Mean nearest-neighbour distance of LiMoPO5 (Pnma) as a function of biaxial strain in the (100) plane, and where it meets the target

The question here is at which biaxial strain in the (100) plane the mean nearest-neighbour distance of LiMoPO5 (Pnma) reaches 1.6822 Å, within 0.0004 Å. I answered it with LDA calculations in the unnamed code. Keep in mind that we can run it at -0.5, 0, +0.5 and +1 %, and at no other setting.

At 0 %, the first calculation gave 1.6796 Å.
The value so far is too low. Since stretching a crystal usually moves its atoms apart, the next setting belongs on the side that corrects this, so I tried +0.5 %, which gives 1.6824 Å.
That meets the target within the tolerance, so there was no need to go further. In all, the search used two runs.
An interpolation between the runs suggests that exactly 1.6822 Å would be reached near +0.464 %.